**Candidates with a given maximum zone-centre phonon frequency without LO shift from crystals that contain niobium**

Among 10 crystals that contain niobium, one with a maximum zone-centre phonon frequency without LO shift within 20.00 cm⁻¹ of 181.42 cm⁻¹ is sought. Calculations with optB86b-vdW in VASP are run for one candidate at a time.

For each candidate, the table gives the mean atomic mass, which is known beforehand.

| candidate | structure | mean atomic mass (u) |
|---|---|---|
| TaNbC2 | P4/mmm | 74.47 |
| NbC | rock salt | 52.46 |
| NbB2 | P6/mmm | 38.18 |
| NbTe2 | CdI2 type | 116.04 |
| NbAu2 | P6/mmm | 162.28 |
| NbAs | I4_1md | 83.91 |
| NbP | I4_1md | 61.94 |
| NbGa2 | P6/mmm | 77.45 |
| NbPt2 | I4/mmm | 161.02 |
| NbN | NiAs type | 53.46 |

The choice of candidates follows a pattern seen in earlier results for crystals that contain niobium: a higher mean atomic mass mostly comes with a lower maximum zone-centre phonon frequency without LO shift.

First in line is NbB2, with a maximum zone-centre phonon frequency without LO shift of 791.28 cm⁻¹. Since the value is above the target, a candidate with a higher mean atomic mass is chosen: NbPt2, at 161.02 u. Its result is 174.03 cm⁻¹. The search ends here, since this crystal meets the target of 181.42 cm⁻¹.